# Adjustment of biaxial strain in the (010) plane to reach a set strain normal to the plane for YScN2 (C2)

The aim was to find the biaxial strain in the (010) plane at which the strain normal to the plane of YScN2 (C2) reached 1.0 %, within 0.1 %. This was determined by calculations with r2SCAN in VASP 6.6.1. The available settings were limited to -2, -1, +1 and +2 %, and no runs were made at other values.

The run at +2 % came first and gave -0.9 %.

The value so far was too low. Since a crystal that is stretched in a plane usually gets thinner across it, the next run used +1 %, which gave -0.5 %.

A linear estimate from the last two runs gave about -2.8 %, and the calculation was therefore made at -2 %, the nearest setting, yielding 1.0 %.

This lay within the tolerance, and no further settings were tried.